The goal here is to find the pressure at which AlN (wurtzite) has a lattice parameter c of 4.96 Å, within 0.01 Å. We answer this with PBEsol, using Quantum ESPRESSO. Keep in mind that the settings are fixed in advance. Only 0, 5, 10, 15 and 20 GPa can be used.

The first run, at 0 GPa, gives 4.99 Å. We know that pressure usually shortens the lattice parameters. With the current value too high, this points to 10 GPa as the next setting, which gives 4.90 Å.

Following a straight line through the last two points, the target should lie near 3.3 GPa. So the next run is at 5 GPa, the closest setting, and gives 4.94 Å. The target 4.96 Å lies between the results for 0 GPa and 5 GPa, which are neighbouring settings, but neither result is within the tolerance. The closest is 5 GPa, with 4.94 Å. A straight line between the two results reaches the target at about 3.0 GPa.